## An electron affinity to order: picking from films with (100) faces

Among 10 films with (100) faces, we look for one whose electron affinity is 3.33 eV, give or take 0.10 eV, using PBEsol in GPAW 26.7.0 to calculate one candidate after another.

Each candidate's band gap has been calculated before. The values are as follows.

| candidate | crystal structure | film | band gap (eV) |
|---|---|---|---|
| Mg4ZnO5(100) | C2/m | 4.3 Å | 0.513 |
| VBS4(100) | I-4 | 5.0 Å | 0.427 |
| NaAgO2(100) | C2/m | 8.4 Å | 0.650 |
| Sn3PbO8(100) | Cmmm | 10.2 Å | 0.555 |
| BaCdAsF(100) | P4/nmm | 10.9 Å | 0.827 |
| ZrSe2(100) | Pca2_1 | 10.0 Å | 0.797 |
| Cs3I2Br(100) | Cmmm | 15.7 Å | 3.371 |
| Al2BP3(100) | I-4m2 | 7.2 Å | 0.156 |
| Al2InAsP2(100) | Imm2 | 4.0 Å | 1.930 |
| GaAlSb2(100) | P-4m2 | 15.2 Å | 0.455 |

A pattern from earlier results for films with (100) faces helps here: those whose band gap is larger mostly have an electron affinity that is smaller.

First up is GaAlSb2(100), which gives 4.23 eV.

That is too high, so the next candidate should have a larger band gap: BaCdAsF(100), at 0.827 eV. It gives 2.77 eV.

If the last two results are joined by a straight line, the target falls at a band gap of roughly 0.684 eV. Of the remaining crystals, NaAgO2(100) (0.650 eV) is nearest, and it yields 4.80 eV.

Since the result is too high, the search turns to ZrSe2(100), whose band gap is larger at 0.797 eV. Its result is 3.31 eV.

The value lies within the tolerance, which makes this crystal the answer to the search.